### A target effective electron mass among crystals that contain aluminium

We searched 9 crystals that contain aluminium for an effective electron mass of 0.086 mₑ (tolerance 0.020 mₑ), calculating one candidate after another with r2SCAN in the unnamed plane-wave code. Previous calculations provide the minimum direct gap for every candidate, listed below.

| candidate | structure | minimum direct gap (eV) |
|---|---|---|
| Sr4AlGa3Si4H4 | P3m1 | 1.256 |
| AlGaCu2O4 | P-3m1 | 2.648 |
| AlIn5As2P4 | Cm | 1.087 |
| Al2Cu2TeS3 | C2 | 1.617 |
| AlGaInAs3 | Imm2 | 0.965 |
| La2YAl3O9 | P-3m1 | 4.029 |
| AlInBN3 | P3m1 | 1.430 |
| Sc4AlN5 | C2/m | 1.711 |
| Al7As6P | R3 | 2.369 |

Among earlier results for crystals that contain aluminium, those with a larger minimum direct gap mostly have a larger effective electron mass, which guides the choice here. For Sc4AlN5, the first candidate, the effective electron mass is 0.296 mₑ. Above the target, hence a smaller minimum direct gap: AlGaInAs3, with 0.965 eV, gives 0.069 mₑ. That identifies the crystal sought, and no further candidates are needed.